Finding the share of Si replaced by Ge at which MnSi (P2_13) reaches a target density

The task is to find the share of Si replaced by Ge at which MnSi (P2_13) has a density of 8.32 g/cm³, to within 0.10 g/cm³. Each run uses PBEsol in the unnamed plane-wave code. Runs can only be done at 0, 25, 50, 75 and 100 %. Nothing in between is available.

Starting at 25 %, the calculation returns 6.80 g/cm³. This is too low, and a single run does not show which way to go. A second run at 75 % gives 7.97 g/cm³.

A straight line through the two latest runs crosses the target at about 90 %. The run at 100 %, nearest to this, gives 8.27 g/cm³. That is close enough to the target of 8.32 g/cm³, so the search stops here after three runs.